Which of 10 crystals that contain nickel has a band gap of 0.60 eV, within 0.03 eV? We answer this one candidate at a time. Each calculation uses PBE in CP2K. The structures used here come from a relaxation with rev-vdW-DF2.

The mean atomic mass is known for all candidates. The table gives it.

| candidate | structure | mean atomic mass (u) |
|---|---|---|
| NiPTe3 | C2/m | 94 |
| NiPtO4 | P2/m | 53 |
| NiPS3 | C2/m | 37 |
| NiTe2 | CdI2 type | 105 |
| NiSBr | Pmmn | 57 |
| Ni2BrCl3 | C2/m | 51 |
| NiPt3O8 | P-3m1 | 64 |
| NiPt3Te4 | R3m | 144 |
| NiPdW2O8 | Immm | 55 |
| Ni3PtO8 | P-3m1 | 42 |

Among crystals that contain nickel, a higher mean atomic mass mostly goes with a smaller band gap. Earlier results show this. We use it to pick the next candidate.

The first candidate is NiPt3Te4. Its band gap comes out as 0.00 eV.

The result lies below the target. So we move to a lower mean atomic mass. NiPTe3, with 94 u, gives 0.00 eV.

The value is too low. We choose NiPS3, whose mean atomic mass is lower, at 37 u. It returns 0.66 eV.

The linear estimate from the last two results is a mean atomic mass of about 42 u. The closest remaining candidate is Ni3PtO8, with 42 u. Its result is 0.61 eV.

This matches the target of 0.60 eV. The crystal sought is found after four runs.